We search 10 crystals that contain silicon for an elastic constant C12 of 157.50 GPa, within 4.00 GPa, calculating one candidate at a time with rigid-ion Morse in LAMMPS 22 Jul 2025. The candidates and their mean nearest-neighbour distances, as found in earlier calculations, are these:

```
candidate          mean nearest-neighbour distance (Å)
SiO2 (Fd-3m)                                      1.61
SiO2 (rutile)                                     1.81
Zn4SiGeO8 (P3m1)                                  1.77
SiGeO4 (P-42_1m)                                  1.84
Zr2SiGeO8 (I-4m2)                                 1.73
SiO2 (P3_121)                                     1.59
SiGeSn2O8 (I-4m2)                                 1.72
SnSiO4 (F-43m)                                    1.66
SiGeSn2O8 (P-4m2)                                 1.71
SiGeO4 (F-43m)                                    1.63
```

Within crystals that contain silicon, earlier results link a larger mean nearest-neighbour distance to a higher elastic constant C12 in most cases. This points the search to the next candidate. The first candidate is SnSiO4, with an elastic constant C12 of 89.58 GPa. The result is below the target. We turn to Zn4SiGeO8, whose mean nearest-neighbour distance is larger at 1.77 Å, and obtain 99.03 GPa. This is too low, so a crystal with a larger mean nearest-neighbour distance is next: SiGeO4 (P-42_1m), with 1.84 Å. It gives 158.71 GPa. Its value matches the target of 157.50 GPa within the tolerance, so this is the crystal the search looked for.